A target density among crystals that contain oxygen

Among 17 crystals that contain oxygen, we look for one with a density of 6.68 g/cm³ within 0.20 g/cm³. SevenNet-l3i5 calculations in SevenNet 0.13.0 handle one candidate after the other.

The mean atomic mass is available in advance for every candidate and appears in the table below.

| candidate | mean atomic mass (u) |
|---|---|
| LaYO3 (P3m1) | 55.16 |
| BaTa2Bi2O9 (I4/mmm) | 75.80 |
| HfAl2PbO6 (Imm2) | 53.56 |
| VMnO3 (R3c) | 30.78 |
| La3GaO (Pm-3m) | 100.49 |
| Rb8NbGaO8 (C2/m) | 54.13 |
| Pr2TiAlO6 (R-3) | 45.27 |
| Sr2TeSeO6 (Pm) | 47.78 |
| ScAlCu2O4 (P-3m1) | 32.88 |
| Sr2TaSnO6 (P4/mmm) | 57.09 |
| AlGa2InO6 (P-3m1) | 37.72 |
| ZnO (wurtzite) | 40.69 |
| AlInHgSe2O2 (C2) | 76.05 |
| Ga2CoO4 (spinel) | 37.48 |
| MoTeSeO9 (Amm2) | 37.21 |
| TaFePb2O6 (Fm-3m) | 74.72 |
| Ca6GeSnO2 (P4/mmm) | 46.38 |

For crystals that contain oxygen, earlier results link a higher mean atomic mass to a higher density in most cases, and the choice of the next candidate follows this trend.

1. Ca6GeSnO2 comes first and gives a density of 3.49 g/cm³.
2. To raise the value, the next candidate is AlInHgSe2O2, with a higher mean atomic mass of 76.05 u. It gives 5.42 g/cm³.
3. A linear estimate from the last two results places the target near a mean atomic mass of 95.42 u. The closest remaining candidate is La3GaO, at 100.49 u, which yields 6.49 g/cm³.

This crystal meets the target, and the search ends.